# Tuning the mean nearest-neighbour distance of Mg4Zn3O7 (R-3m) by varying the biaxial strain in the (0001) plane

Runs with PBE in the unnamed plane-wave code were used to locate the biaxial strain in the (0001) plane at which the mean nearest-neighbour distance of Mg4Zn3O7 (R-3m) equals 2.133 Å to within 0.002 Å. We can run the calculations at -1.2, 0, +1.2 and +2.4 % and at no other setting.

Starting at 0 %, the result is 2.138 Å.

So far the value is too high. The next setting follows from the fact that stretching a crystal usually moves its atoms apart, which points to -1.2 %. Its result is 2.126 Å. The target of 2.133 Å lies between the results for the neighbouring settings -1.2 % and 0 %, but neither is within the tolerance. The closer one is 0 %, at 2.138 Å. A straight line between the two results reaches the target at about -0.5 %.